Aim: find which of 11 crystals of 5 elements has a band gap of 0.46 eV, within 0.10 eV. The band gap is calculated with LDA in CP2K 2026.2, one candidate at a time.

For each candidate, earlier calculations provide the mean nearest-neighbour distance. These values are listed below.

```
candidate,mean nearest-neighbour distance (Å)
RbKAlAgF6 (F-43m),2.0766
Cd2Ag2AsPO8 (Amm2),1.7965
Al2In2SbAsP2 (Pm),2.4595
Y2Sc2AlInN6 (P2/m),2.2409
GaIn3Sb2AsP (Pm),2.5389
Y2Sc6AlInN10 (Pm),2.2097
MgZnGeSnO6 (R3),1.9300
MgCu2SiSe2S2 (Fmm2),2.2467
ScNi6TeC2S (Pm),1.9761
ZnCd2Hg3Te3S3 (Cm),2.5037
Ga4In2SbAs3P2 (P1),2.4175
```

The choice uses a trend seen before in crystals of 5 elements. Crystals of this kind with a larger mean nearest-neighbour distance mostly have a smaller band gap.

Start with MgCu2SiSe2S2. The run gives 1.15 eV.

Too high. So the next candidate has a larger mean nearest-neighbour distance. This is Al2In2SbAsP2, at 2.4595 Å. Result: 0.42 eV.

This is the crystal we were looking for. No further candidate is needed.